Calculations with PBEsol, done in SIESTA, are used to find the share of Na replaced by Li at which the lattice parameter a of NaRhO2 (R-3m) comes to 3.056 Å, within a tolerance of 0.004 Å. For reference, the available settings are 0, 33.3, 66.7 and 100 %, and no others.

The first run, at 0 %, gives 3.128 Å. A value above the target at the outermost setting leaves settings on one side only. The next, 33.3 %, yields 3.108 Å. That was a step in the right direction, though too short. At 66.7 %, further along, the result is 3.085 Å. Since the change was in the right direction but too small, we continue to 100 %, which yields 3.054 Å. With this, the target of 3.056 Å is reached within the tolerance, and no further runs are needed.

The following table gathers these runs in the sequence in which they were performed.

```
share replaced (%)  a (Å)
0                   3.128
33.3                3.108
66.7                3.085
100                 3.054
```